## Setting the volume per atom of Ti3VO8 (Cm) through the biaxial strain in the (001) plane

Here is the question. At which biaxial strain in the (001) plane does the volume per atom of Ti3VO8 (Cm) reach 11.57 Å³, within 0.02 Å³? We answer it with PBEsol calculations in Quantum ESPRESSO 7.5. The catch is that runs exist for -3, -2, -1 and 0 % and for nothing in between.

We start at 0 %. The result is 11.70 Å³.

The value came out too high. What we know is that stretching a crystal usually gives it more volume. So -2 % is the sensible next step. It gives 11.45 Å³.

Draw a straight line through the last two runs. It hits the target at about -1.0 %. The nearest setting we can use is -1 %, and it gives 11.56 Å³.

That is close enough to the target. The search took three runs.